Using VASP 6.6.1 and r2SCAN, the ionisation energy of 13 films with (100) faces that contain oxygen is calculated one candidate at a time until a value of 6.581 eV within 0.200 eV is found.

Earlier calculations give the mean nearest-neighbour distance of every candidate, as listed in the following table.

\begin{tabular}{lrrr}
\hline
candidate & crystal structure & film & mean nearest-neighbour distance (Å) \\
\hline
ZrO2(100) & Pca2\_1 & 7.9 Å & 2.03 \\
TiGeO4(100) & P-42\_1m & 9.1 Å & 1.85 \\
NbSi2BiO8(100) & I-4m2 & 10.2 Å & 1.72 \\
Ga2O3(100) & C2/m & 11.9 Å & 1.87 \\
ScTaO4(100) & I-4m2 & 7.8 Å & 1.94 \\
Na2TeO3(100) & Pma2 & 10.6 Å & 2.04 \\
Ta2ZnO6(100) & P4\_2/mnm & 7.1 Å & 1.90 \\
HfTiO4(100) & I-4m2 & 5.8 Å & 1.89 \\
HfO2(100) & I4\_1/amd & 6.0 Å & 1.98 \\
LaCuSO(100) & P4/nmm & 5.9 Å & 2.26 \\
ThSeO(100) & P4/nmm & 10.0 Å & 2.56 \\
SiGeO4(100) & Cmmm & 15.3 Å & 1.78 \\
MgSb2O6(100) & P4\_2/mnm & 4.7 Å & 1.93 \\
\hline
\end{tabular}

For films with (100) faces that contain oxygen, earlier results indicate that the ionisation energy is mostly lower where the mean nearest-neighbour distance is larger. Candidates are chosen accordingly. The search starts with Na2TeO3(100), which gives 4.197 eV. As the last value lies below the target, NbSi2BiO8(100), with a smaller mean nearest-neighbour distance of 1.72 Å, follows. It yields 6.677 eV. The crystal sought is thereby found, and no further candidates are examined.